## Searching crystals of four elements for a chosen elastic constant C11

This search goes through 12 crystals of four elements to find one with an elastic constant C11 of 191.0 GPa, within 5.0 GPa. The elastic constant C11 is calculated with PET-OMat-S+D3(BJ) in UPET, one candidate at a time.

The table below collects the mean nearest-neighbour distance for all candidates, known from earlier calculations.

```json
[
  {"candidate": "AlInCu2O4 (R-3m)", "mean nearest-neighbour distance (Å)": 1.9038},
  {"candidate": "ZnHg2SeS2 (P3m1)", "mean nearest-neighbour distance (Å)": 2.4825},
  {"candidate": "ZrTiCo2Sb2 (P-4m2)", "mean nearest-neighbour distance (Å)": 2.5582},
  {"candidate": "Al2Ga4Sb3As3 (P3m1)", "mean nearest-neighbour distance (Å)": 2.5193},
  {"candidate": "ScInCu2O4 (R-3m)", "mean nearest-neighbour distance (Å)": 1.9127},
  {"candidate": "Hg3TeSeS (P3m1)", "mean nearest-neighbour distance (Å)": 2.6621},
  {"candidate": "Zn4P2IBr (P3m1)", "mean nearest-neighbour distance (Å)": 2.3860},
  {"candidate": "ZnCdNCl (P3m1)", "mean nearest-neighbour distance (Å)": 2.1174},
  {"candidate": "Al8Te4Se3S (P3m1)", "mean nearest-neighbour distance (Å)": 2.5356},
  {"candidate": "GaInCu2O4 (R-3m)", "mean nearest-neighbour distance (Å)": 1.9099},
  {"candidate": "Rb4CdAsP (R3m)", "mean nearest-neighbour distance (Å)": 3.0278},
  {"candidate": "Ga4TeSe2S (R3m)", "mean nearest-neighbour distance (Å)": 2.4702}
]
```

Among crystals of four elements, those with a larger mean nearest-neighbour distance have mostly shown a lower elastic constant C11 in earlier results. That rule guides the choice here.

1. We begin with Al2Ga4Sb3As3. Its calculated elastic constant C11 is 107.6 GPa.
2. Because the result is too low, we choose ZnCdNCl, whose mean nearest-neighbour distance of 2.1174 Å is smaller. Its result is 82.5 GPa.
3. The result for ZnCdNCl moved away from the target, against the rule of thumb. So mean nearest-neighbour distance is not all that counts, and the search continues. Because the result is too low, we choose AlInCu2O4, whose mean nearest-neighbour distance of 1.9038 Å is smaller. Its result is 193.4 GPa.

That value is close enough to the target of 191.0 GPa, and this crystal is the one the search was after. It took three runs.